## Searching crystals that contain silicon for a given Young's modulus

This search goes through 12 crystals that contain silicon for a Young's modulus of 77.6 GPa, within 10.0 GPa. MACE-MPA-0 calculations in MACE 0.3.16 treat one candidate at a time.

From earlier calculations, the volume per atom is known for every candidate:

\begin{tabular}{lrr}
\hline
candidate & structure & volume per atom (Å³) \\
\hline
HfTaSi4 & P2/c & 15.25 \\
NiPtRu2Si4 & Pm & 13.79 \\
Sr3SiO & Pm-3m & 25.71 \\
Zr2HfSiO8 & R-3m & 10.42 \\
Ti4Si3Ge & Fmmm & 14.90 \\
Si4Sn3C & Pm & 22.33 \\
TaNiSi2 & Pmn2\_1 & 13.05 \\
TaW3Si4Ge4 & Cm & 14.61 \\
ZrHfSiC & P4/mmm & 16.23 \\
PdPtIr2Si2Ge2 & Pm & 15.48 \\
CaSiO3 & cubic perovskite & 9.35 \\
Si5Ge3 & Pm & 21.39 \\
\hline
\end{tabular}

Earlier results for crystals that contain silicon suggest that a larger volume per atom usually comes with a lower Young's modulus. The search uses this.

1. The search starts with NiPtRu2Si4, which gives 235.4 GPa.
2. The result exceeds the target, so a crystal with a larger volume per atom follows. Si5Ge3, with 21.39 Å³, gives 113.2 GPa.
3. A straight line through the last two results puts the target at a volume per atom of about 23.60 Å³. Si4Sn3C comes nearest among those left, at 22.33 Å³, and gives 70.1 GPa.

That matches 77.6 GPa within the tolerance. The search stops after three runs.